# Value of biaxial strain in the (0001) plane giving a required mean nearest-neighbour distance for TaW2MoS8 (P-6m2)

The mean nearest-neighbour distance of TaW2MoS8 (P-6m2) is to reach 2.424 Å, within 0.001 Å, by choice of the biaxial strain in the (0001) plane. Runs use PBE+D3(BJ) in GPAW 26.7.0. The available settings are limited to -1, -0.5, 0, +0.5 and +1 %.

A first run at 0 % yields 2.420 Å. The value so far is too low. Since stretching a crystal usually moves its atoms apart, the next run uses +1 %, which gives 2.427 Å. Taking the last two runs as a straight line, the target falls at about +0.57 %. The closest setting available, +0.5 %, yields 2.424 Å. This meets the target within the tolerance. The search ends after three runs.

All runs described above are listed below in the order in which they were made.

```
strain (%)  mean nearest-neighbour distance (Å)
0                                         2.420
1                                         2.427
0.5                                       2.424
```